We search for the shear strain between [11-20] and [1-100] that gives TiAl2BiO6 (R3) a mean nearest-neighbour distance of 1.9334 Å within 0.0007 Å. The mean nearest-neighbour distance is calculated with PBEsol in VASP 6.6.1. Only the settings 0, +1.5, +3 and +4.5 % are available for calculation.

The first run, at 0 %, gives 1.9484 Å.

A value that is too high at the end of the range leaves only one direction open. This was the case for the first run. The next run used +3 %. The calculation gave 1.9334 Å.

The target is met at +3 %, with 1.9334 Å. In total, two runs were made.